# Among crystals that contain nitrogen: a crystal with a specified minimum direct gap

One candidate at a time, the minimum direct gap of 11 crystals that contain nitrogen is calculated with LDA in SIESTA until one comes to 2.24 eV within 0.10 eV. Structures come from an earlier relaxation with r2SCAN.

Known values of mean atomic mass for all candidates are as follows.

```json
[
  {"candidate": "Sc2Al3B3N8", "structure": "Pm", "mean atomic mass (u)": 20},
  {"candidate": "Y2Sc3Al3N8", "structure": "Cm", "mean atomic mass (u)": 32},
  {"candidate": "Mg2TaN3", "structure": "C2/m", "mean atomic mass (u)": 45},
  {"candidate": "Zr3Si3N8", "structure": "R3", "mean atomic mass (u)": 34},
  {"candidate": "ZnH8Br2N4", "structure": "C2/m", "mean atomic mass (u)": 19},
  {"candidate": "Ga5In3N8", "structure": "P3m1", "mean atomic mass (u)": 50},
  {"candidate": "Si3Ge3N8", "structure": "P-6", "mean atomic mass (u)": 30},
  {"candidate": "ScAlN2", "structure": "Pna2_1", "mean atomic mass (u)": 25},
  {"candidate": "Si3Ge3N8", "structure": "Imm2", "mean atomic mass (u)": 30},
  {"candidate": "Zr3Ge3N8", "structure": "R3", "mean atomic mass (u)": 43},
  {"candidate": "Ge3Sn3N8", "structure": "P-6", "mean atomic mass (u)": 49}
]
```

The choice is guided by earlier results for crystals that contain nitrogen: where the mean atomic mass is higher, the minimum direct gap is mostly smaller.

Candidate one is ZnH8Br2N4: 4.33 eV.

Above target. Next is Zr3Ge3N8, whose mean atomic mass is higher, at 43 u. It returns 2.30 eV.

That matches the target of 2.24 eV within the tolerance, so this is the crystal looked for, found after two runs.